### Screening crystals of space group Pm-3 by density

We searched 8 crystals of space group Pm-3 for a density of 12.51 g/cm³ (tolerance 0.20 g/cm³), calculating one candidate after another with PBE in VASP.

For all candidates the mean atomic mass is already available:

| candidate | mean atomic mass (u) |
|---|---|
| CaB6 | 15.0 |
| SrScH6 | 17.3 |
| Zr6RuGe | 90.1 |
| Be | 9.0 |
| Mg6ZrN | 31.4 |
| PdB6 | 24.5 |
| Hf7S | 160.2 |
| NaRhH6 | 16.5 |

Among earlier results for crystals of space group Pm-3, those with a higher mean atomic mass mostly have a higher density, which guides the choice here. The first candidate is NaRhH6, with a density of 3.50 g/cm³. Since the value falls short, we chose Hf7S, with a higher mean atomic mass of 160.2 u, and obtained 12.52 g/cm³. This is the crystal sought, so the search ends here.